The problem is to find which of 12 crystals of two elements has a band gap of 0.533 eV, within 0.100 eV. The band gap is calculated with HSE06 in the unnamed plane-wave code, for one candidate at a time. The geometries were not optimized anew: they had been relaxed beforehand with r2SCAN+rVV10.

We have at our disposal the mean atomic mass of each candidate, listed in the table below.

<table>
<tr><th>candidate</th><th>structure</th><th>mean atomic mass (u)</th></tr>
<tr><td>GeS</td><td>rock salt</td><td>52.3</td></tr>
<tr><td>Se2C</td><td>P4_2/mnm</td><td>56.7</td></tr>
<tr><td>Ge2Te3</td><td>P-31m</td><td>105.6</td></tr>
<tr><td>ZnS</td><td>Cmcm</td><td>48.7</td></tr>
<tr><td>Ge2Te</td><td>Cmcm</td><td>91.0</td></tr>
<tr><td>TiS2</td><td>R-3m</td><td>37.3</td></tr>
<tr><td>MnS2</td><td>R-3m</td><td>39.7</td></tr>
<tr><td>MoSe2</td><td>CdI2 type</td><td>84.6</td></tr>
<tr><td>WO2</td><td>fluorite</td><td>71.9</td></tr>
<tr><td>Se2C</td><td>Pa-3</td><td>56.7</td></tr>
<tr><td>BN</td><td>wurtzite</td><td>12.4</td></tr>
<tr><td>SnS</td><td>Cmcm</td><td>75.4</td></tr>
</table>

The choice is guided by a tendency seen in earlier results for crystals of two elements: a higher mean atomic mass mostly goes with a smaller band gap.

Starting with TiS2, we obtain 0.651 eV.

Too high a value calls for a higher mean atomic mass. The next candidate is MnS2, at 39.7 u, and it yields 0.507 eV.

The value is within the tolerance of the target, and this crystal is the one sought.